# Which strain along [001] under uniaxial stress gives NiWPb2O6 (Fm-3m) the density we want

At what strain along [001] under uniaxial stress does the density of NiWPb2O6 (Fm-3m) come to 10.22 g/cm³ (within 0.01 g/cm³)? To find out, we ran PBEsol calculations in VASP 6.6.1. Only a fixed set of settings is available for runs, namely -2, -1, 0, +1 and +2 %.

We start at 0 % and get 10.16 g/cm³. We know that stretching a crystal usually lowers its density. With the current value too low, that points toward -2 %, which comes out at 10.22 g/cm³. The target of 10.22 g/cm³ is met within the tolerance, and the search ends here.